# Search over biaxial strain in the (001) plane for a chosen Debye temperature of SrS (rock salt)

Target: a Debye temperature of 342.3 K for SrS (rock salt), within 0.7 K. Setting varied: biaxial strain in the (001) plane. Each run is calculated with PBEsol in Quantum ESPRESSO. Runs are available only at the following settings: -1.5, -0.75, 0, +0.75 and +1.5 %.

At +0.75 %, the first run yields 332.6 K.

With one result too low and no direction known, the next run goes to -0.75 %. It gives 340.2 K.

Drawing a straight line through the last two results puts the target near -1.16 %. The next run uses -1.5 % and gives 343.7 K.

Between -1.5 % and -0.75 % the result passes the target of 342.3 K, but both values stay outside the tolerance and no further setting is available. The best result is 343.7 K, at -1.5 %. A straight line through the two results reaches the target at about -1.20 %.